# Tuning the mean nearest-neighbour distance of SiGe2Sn (Pmm2) through the strain along [100] under uniaxial stress

Which strain along [100] under uniaxial stress brings the mean nearest-neighbour distance of SiGe2Sn (Pmm2) to 2.507 Å, give or take 0.001 Å? The answer comes from TPSS calculations in VASP 6.6.1. Results are available for -2.4, -1.6, -0.8 and 0 %, and nowhere in between.

The search opens with a run at 0 %, which gives 2.516 Å. So far the result is too high, and stretching a crystal usually moves its atoms apart. This points to -1.6 % as the next setting. It gives 2.508 Å. This is within the tolerance, so the search ends here.